Finding the biaxial strain in the (001) plane that gives MgSO4 (Cmcm) a chosen minimum direct gap

Using rev-vdW-DF2 in CP2K 2026.2, we search for the biaxial strain in the (001) plane that gives MgSO4 (Cmcm) a minimum direct gap of 5.933 eV, within 0.006 eV. Before these calculations, the structures were relaxed with a different method, r2SCAN. At settings other than -1.5, -1, -0.5 and 0 %, no runs could be done.

The first run, at −0.5 %, gives 5.852 eV. Too low so far, and with only one run the direction is not known. A second run at −1 % gives 5.893 eV. A straight line through the last two runs reaches the target at about −1.49 %. The nearest available setting is −1.5 %, which gives 5.931 eV. This meets the target within the tolerance, which ended the search.